**Tuning the formation energy of Ga3InO6 (R3) through the share of Ga replaced by Al**

To find the share of Ga replaced by Al at which Ga3InO6 (R3) attains a formation energy of -2.30 eV/atom, within 0.04 eV/atom, we performed a series of PBE calculations with Quantum ESPRESSO. Since runs are possible only at 0, 33.3, 66.7 and 100 %, the answer is restricted to these values.

An initial calculation at 0 % yields -1.71 eV/atom.

With the first run at the edge of the range giving too high a value, the search could continue in one direction only, and the run at 66.7 % then gave -2.28 eV/atom. The result is thus within the tolerance, and the search concluded after two runs in total.